# Solving for share of Al replaced by Ga: the lattice parameter c of Y3Al3In2N8 (Cm)

At which share of Al replaced by Ga does the lattice parameter c of Y3Al3In2N8 (Cm) reach 5.59 Å, within 0.01 Å? PBEsol calculations in the unnamed plane-wave code answer this. Only 0, 33.3, 66.7 and 100 % are available as settings for the runs.

The first run, at 33.3 %, gives 5.66 Å.

The result lies above the target. To find the direction, we run at 0 %, which yields 5.60 Å. That is close enough to the target 5.59 Å, and the search ends. It takes two runs in total.